The aim is to find, among 9 crystals of two elements, one with a minimum direct gap of 5.133 eV ± 0.080 eV. Candidates are calculated one by one with r2SCAN in VASP. All structures had first been relaxed using rev-vdW-DF2.

For each candidate, the mean atomic mass is known in advance. The values are:

| candidate | structure | mean atomic mass (u) |
|---|---|---|
| GeS | Pnma | 52.34 |
| Si3H | P-3m1 | 21.32 |
| SnC | P-6m2 | 65.36 |
| BP | P-6m2 | 20.89 |
| BN | P-6m2 | 12.41 |
| BAs | P-6m2 | 42.87 |
| MoO3 | Pnma | 35.99 |
| SnC | zinc blende | 65.36 |
| BSb | P-6m2 | 66.28 |

The choice is guided by earlier results for crystals of two elements. In these, the minimum direct gap is mostly smaller where the mean atomic mass is higher.

The first candidate is Si3H. Its minimum direct gap comes out at 1.675 eV. The result falls short of the target. We move to BN, with a lower mean atomic mass of 12.41 u, and get 5.099 eV. With 5.099 eV, BN meets the target of 5.133 eV. This took two runs.